The goal is to find, among 9 crystals that contain gallium, a crystal whose minimum direct gap is 1.580 eV to within 0.200 eV. The minimum direct gap was computed with LDA in VASP, candidate by candidate. For the geometries, I used structures that had already been relaxed with PBE, a different method.

The mean atomic mass is already known for every candidate:

| candidate | mean atomic mass (u) |
|---|---|
| Ga2Se3 (Cc) | 75.27 |
| Ga2In3AsP4 (R3m) | 68.27 |
| LiGaAsI (R3m) | 69.62 |
| Y6AlGaN8 (C2/m) | 46.39 |
| GaInN2 (R-3m) | 53.14 |
| GaPO4 (P3_121) | 27.45 |
| GaN (wurtzite) | 41.87 |
| ScGaSi2O7 (C2) | 25.71 |
| Al3GaO6 (R3) | 24.67 |

What helps here is that, in earlier results for crystals that contain gallium, a higher mean atomic mass has mostly come with a smaller minimum direct gap. So the mean atomic mass can guide which one to check. Starting with Ga2Se3, the calculated minimum direct gap is 0.816 eV. That's below the target. Next is Ga2In3AsP4, whose mean atomic mass is lower at 68.27 u, and it gives 0.146 eV. Ga2In3AsP4 went in the opposite direction to what the mean atomic mass suggested, so the mean atomic mass is only a rough guide. Since the result is below the target, I picked a crystal with a lower mean atomic mass, GaInN2 with 53.14 u, and got 0.365 eV. Too low means going to a lower mean atomic mass. For GaN (mean atomic mass 41.87 u) the result is 1.707 eV. This one meets the target of 1.580 eV, so the search ends here after four runs.